Target: a formation energy of -0.4045 eV/atom within 0.0900 eV/atom, among 10 crystals of space group P312. Each candidate is calculated in turn with r2SCAN in VASP. Values of mean nearest-neighbour distance for the candidates, taken from earlier calculations:

| candidate | mean nearest-neighbour distance (Å) |
|---|---|
| TaAl7Rh3W | 2.649 |
| MoSnPbO6 | 2.011 |
| TiSnO4 | 1.835 |
| CaMoSnO6 | 1.994 |
| Ti6V3WSi6 | 2.525 |
| GaBiTeO6 | 1.986 |
| SrHf2Si6PbO18 | 1.725 |
| Zr6CO | 2.279 |
| HfGeO4 | 1.780 |
| NbAl10W | 2.753 |

The choice is guided by earlier results for crystals of space group P312: where the mean nearest-neighbour distance is larger, the formation energy is mostly higher as well.

1. Starting with MoSnPbO6 gives -1.8547 eV/atom.
2. To bring the value up, TaAl7Rh3W with a larger mean nearest-neighbour distance (2.649 Å) is calculated next: -0.3847 eV/atom.

With the result inside the tolerance of the target, this crystal is the one sought. The search took two runs.